The question is this. At which pressure does the volume per atom of BaAl2PbO6 (R32) reach 11.719 Å³, within 0.040 Å³? We answer it with calculations using PBE in VASP 6.6.1. Runs can only be made at 0, 3, 6 and 12 GPa.

At 12 GPa, the starting point, the value comes out as 10.892 Å³. Here the result is too low. Since pressure lowers the volume per atom, we can tell where to look rather than guess. The next run uses 6 GPa, and it yields 11.255 Å³. A linear estimate from the last two runs puts the target at about −1.7 GPa. The closest setting we can use is 0 GPa, and it gives 11.697 Å³. That value is near enough to the target, so we stop after three runs.